Among 13 crystals of space group P4mm that contain ruthenium, the one with a maximum atomic spin moment of 0.893 μB, within 0.040 μB, is sought. The maximum atomic spin moment is calculated for one candidate at a time with PBE in GPAW 26.7.0.

Values of density of states near the Fermi level from earlier calculations are given below for all candidates.

\begin{tabular}{lr}
\hline
candidate & DOS within 0.2 eV of the Fermi level (states/eV per atom) \\
\hline
Ti3CoRuMo & 0.768 \\
AlCoRuGe & 0.352 \\
TiCoCuRu & 1.095 \\
Al2CoPtRu2 & 0.760 \\
Co2Cu4PtRu & 0.760 \\
TiNbCoRu & 0.700 \\
Cd3CoAgRu3 & 1.101 \\
AlCdCoRu & 1.004 \\
TiTaCoRu & 0.668 \\
Co3Ni3Ru2 & 1.507 \\
CoRuSiGe & 0.462 \\
TiCoRuW & 0.744 \\
Al5Co2PtRu2 & 0.424 \\
\hline
\end{tabular}

In earlier results for crystals of space group P4mm that contain ruthenium, the density of states near the Fermi level and the maximum atomic spin moment mostly increase together. This relation, limited to crystals of space group P4mm that contain ruthenium, served as a guide in the search. Starting with TiCoCuRu, a value of 1.124 μB is obtained. Since the value is too high, the search moves to a lower density of states near the Fermi level. For AlCdCoRu, with 1.004 states/eV per atom, 0.902 μB is obtained. This crystal is thus the one sought, and no further candidates were calculated. In total, two runs were made.